To find which of 14 crystals of space group P6/mmm reaches a volume per atom of 17.68 Å³ to within 0.80 Å³, candidates were calculated in turn using r2SCAN as implemented in VASP.

For all candidates, the mean atomic mass is known beforehand, as shown below.

```
candidate  mean atomic mass (u)
NaAlGa3                   51.83
BaSb2                    126.95
ScP2                      35.63
Ag2P                      82.24
LaZn3Pb2                 124.91
MoP2                      52.63
LaCo5                     72.26
RbSrAu10                 178.57
KAs4IO6                   46.81
BaGaAu4                  165.82
NaCu2                     50.03
SrSn2                    108.35
YRu3B2                    68.96
TlPb2                    206.26
```

Among crystals of space group P6/mmm, a higher mean atomic mass has in earlier results mostly gone with a larger volume per atom, which served as a guide in choosing the next candidate.

For LaCo5, the first crystal calculated, the volume per atom is 14.62 Å³. The value being too low, the search turns to Ag2P, which has a higher mean atomic mass (82.24 u). Its calculated value is 17.54 Å³. Its result meets the target of 17.68 Å³ within the tolerance, which identifies it as the crystal sought.